Calculations with PBEsol in VASP 6.6.1 are used to track down the share of Al replaced by Ga at which the static permittivity of AlH3 (Fd-3m) comes to 9.69, allowing a margin of 0.50. Because runs can only be performed at 0, 25, 50 and 75 %, the question comes down to choosing among these settings.

Starting at 0 %, the calculation returns 7.70. The search began at the edge of the range, where the result turned out too low. That narrowed the options to settings on one side only, and the following run, with 25 %, gives 9.84. That is within the tolerance, so the search ends there, after two runs. Interpolation suggests that precisely 9.69 corresponds to a setting of about 23.2 %.